The question was at which strain along [100] under uniaxial stress the transverse strain of CrW2CN2 (Amm2) would be 0.197 %, with a tolerance of 0.020 %. It was answered by runs with PET-OMat-S in UPET. At no setting other than -1, -0.5, +0.5 and +1 % was a run possible.

The run at +0.5 % came first and gave −0.100 %.

−0.5 % was tried next and gave 0.102 %. It had been chosen because the value was too low and because a crystal that is stretched in one direction usually shrinks across it.

From the last two runs, a linear estimate placed the target at roughly −0.97 %. The nearest setting available was −1 %, which gave 0.203 %.

This was within the tolerance, and the search ended.